We want to find the pressure at which HfRuSn2O6 (P4/mmm) has a maximum atomic spin moment of 0.644 μB, within 0.010 μB. The runs are done with PBEsol, using VASP. It is worth stating the constraint explicitly: the only settings available for runs are 0, 4, 8 and 16 GPa.

The first calculation is done at 0 GPa. It gives 0.709 μB. With the first run at one end of the range and its value too high, there is only one direction left to search. 8 GPa comes next and yields 0.598 μB. A linear estimate from the last two runs puts the target at roughly 4.7 GPa. The nearest setting is 4 GPa, which gives 0.650 μB. That lies within the tolerance of the target, so the search ends here.